## Finding the strain along [110] under uniaxial stress that sets the volume per atom of Zr3Hf2CN4 (I4mm)

At what strain along [110] under uniaxial stress does the volume per atom of Zr3Hf2CN4 (I4mm) reach 12.29 Å³, to within 0.01 Å³? We answer this with calculations using PET-OMat-S in UPET. It should be borne in mind that the computations are limited to -1, 0, +1 and +2 %.

We begin at 0 % and obtain 12.13 Å³. As the current value is too low and stretching a crystal usually gives it more volume, the search moves to +2 %. This gives 12.29 Å³. We are within the tolerance, so the search is complete.